# Finding the strain along [100] under uniaxial stress at which PbCl2 (Pnma) reaches a given uniaxial stress

We want to find the strain along [100] under uniaxial stress that brings the uniaxial stress of PbCl2 (Pnma) to -0.27 GPa, with a tolerance of 0.05 GPa, using PBEsol calculations in the unnamed code. In this exercise the calculations can be carried out only at the settings -1.6, -0.8, +0.8 and +1.6 %, so the answer must be chosen from among these values.

At -1.6 %, the starting point, the result is -0.50 GPa.

At this stage the value is too low. It is known that more stretching needs more tensile stress, and so the setting +0.8 % should bring the value closer to the target. The run gives 0.24 GPa.

The straight line through the two latest runs meets the target at about -0.85 %. Taking the nearest available setting, -0.8 %, we find -0.25 GPa.

The result lies within the tolerance, and the search for -0.27 GPa is complete after three runs.